**Finding the share of Nb replaced by Ta that gives NbN (NiAs type) a chosen lattice parameter c**

At what share of Nb replaced by Ta does the lattice parameter c of NbN (NiAs type) reach 5.513 Å, to within 0.001 Å? We answer this with calculations using PET-OMAD-S in UPET. The runs are restricted to 0, 5.56, 12.5 and 25 %, and no other settings can be used.

At 0 %, the first calculation gives 5.510 Å.

At the extreme setting the value is too low. With no setting further out to try, the search has to continue on the opposite side, and 12.5 % is the next candidate. Its result is 5.517 Å.

From a straight line through the two most recent points, the target lies near 5.4 %. At 5.56 %, the nearest available setting, the result is 5.513 Å.

The target of 5.513 Å is met within the tolerance, and the search ends here.